Adjusting the biaxial strain in the (0001) plane to reach a target volume per atom in Cd4TeSe2S (P3m1)

Using Stillinger-Weber in LAMMPS, I searched for the biaxial strain in the (0001) plane at which the volume per atom of Cd4TeSe2S (P3m1) equals 29.50 Å³, within a tolerance of 0.10 Å³. As it stands, we can compute results at -3, -1.5, 0, +1.5 and +3 % and at no other settings.

I began at −1.5 %, which gave 27.79 Å³.

With the result too low, I relied on the fact that stretching a crystal usually gives it more volume. That points towards 0 %, which gave 28.38 Å³.

Drawing a straight line through the last two results, one arrives at about +2.8 %. The closest setting available is +3 %, and it gave 29.56 Å³.

With this result the target is met within the tolerance, after three runs.